We search 13 crystals of space group I-4 for a band gap of 2.4 eV, allowing a tolerance of 0.1 eV. Each candidate is treated individually with VASP at the PBE level.

The following table gives the mean nearest-neighbour distance of the candidates, taken from previous calculations.

| candidate | mean nearest-neighbour distance (Å) |
|---|---|
| CaTiSnPbO6 | 2.10 |
| AlInCu2S4 | 2.33 |
| ZnCd2HgTe4 | 2.76 |
| TaOsSb2O8 | 1.97 |
| AlGaAu2S4 | 2.35 |
| Mg2SiSnP4 | 2.37 |
| YTaSi2O8 | 1.75 |
| ZrWS4 | 2.29 |
| AlGaHg2S4 | 2.44 |
| BPS4 | 1.96 |
| GaTlCu2S4 | 2.36 |
| Cu2ZnSnSe4 | 2.47 |
| LaScNb2O8 | 1.96 |

Earlier results for crystals of space group I-4 show that those with a larger mean nearest-neighbour distance mostly have a smaller band gap. This tendency guides the choice of candidates. We begin with LaScNb2O8, for which the band gap comes out as 3.5 eV. This result is too high, so a crystal with a larger mean nearest-neighbour distance is chosen next: CaTiSnPbO6, with a mean nearest-neighbour distance of 2.10 Å. It gives 2.5 eV. This crystal is therefore the one sought, and the search ends after two runs.